## Screening films with (11-20) faces for a target surface energy

Here we search 14 films with (11-20) faces for a surface energy of 2.409 J/m², allowing 0.030 J/m² either way. Every calculation is a Stillinger-Weber run in LAMMPS 22 Jul 2025, made for one candidate before moving on. The following table lists the mean nearest-neighbour distance of the candidates, as found in earlier calculations.

```
candidate,crystal structure,film,mean nearest-neighbour distance (Å)
Cd5SeS4(11-20),R3m,8.3 Å,2.53
ZnHg4S5(11-20),R3m,8.3 Å,2.47
ZnCdTeSe(11-20),R3m,8.8 Å,2.55
Zn5Te2Se2S(11-20),R3m,8.3 Å,2.47
ZnCdTe2(11-20),R3m,9.0 Å,2.68
GaN(11-20),wurtzite,8.0 Å,1.95
ZnSe(11-20),R3m,10.0 Å,2.45
CdTe(11-20),wurtzite,7.0 Å,2.82
Zn2Cd2SeS3(11-20),R3m,10.0 Å,2.43
ZnCdSeS(11-20),R3m,8.0 Å,2.44
Zn3Te2Se(11-20),P3m1,8.4 Å,2.55
Zn2Cd3Te3S2(11-20),R3m,8.5 Å,2.56
ZnS(11-20),wurtzite,5.7 Å,2.34
Cd2Hg2Te3Se(11-20),R3m,11.6 Å,2.73
```

Previous results for films with (11-20) faces suggest that a larger mean nearest-neighbour distance generally accompanies a lower surface energy. The choice of candidate is guided by this.

We begin with ZnCdTeSe(11-20), and its surface energy is found to be 0.748 J/m². That is too low, so we turn to a crystal with a smaller mean nearest-neighbour distance: GaN(11-20), whose mean nearest-neighbour distance is 1.95 Å. It gives 2.416 J/m². This is the crystal that meets the target of 2.409 J/m², and we stop after two runs.